The question is this. At which biaxial strain in the (001) plane does the volume per atom of HfTi3O8 (Pm) reach 17.602 Å³, within 0.030 Å³? Calculations with PET-OMAD-S in UPET will answer it. Only the settings -2, -1, 0, +1 and +2 % can be computed. Values between them are not available.

At 0 %, the starting point, the value is 17.373 Å³. So far the result is too low. It is known that stretching a crystal usually gives it more volume. The search therefore moves to +2 %. The value there is 17.610 Å³. This lies within the tolerance of the target, so the search ends. If we interpolate between the runs, exactly 17.602 Å³ corresponds to about +1.93 %.